**TiMoN2 (P-6m2): thickness of a film with (11-20) faces required for a target work function**

Runs with PBE in SIESTA are used to locate the thickness of a film with (11-20) faces at which the work function of TiMoN2 (P-6m2) equals 3.619 eV, within 0.007 eV. Before these calculations, each structure was relaxed with PBEsol. Only the following settings are open for runs: 4.3, 5.7, 7.1 and 8.5 Å.

Run 1, at 8.5 Å, gives 3.640 eV. The starting setting was the end of the available range, and its value was too high. The search can move in one direction only. Next: 5.7 Å, giving 3.584 eV. Between 5.7 Å and 8.5 Å: next setting 7.1 Å, result 3.623 eV. Search complete after three runs: 7.1 Å, with 3.623 eV.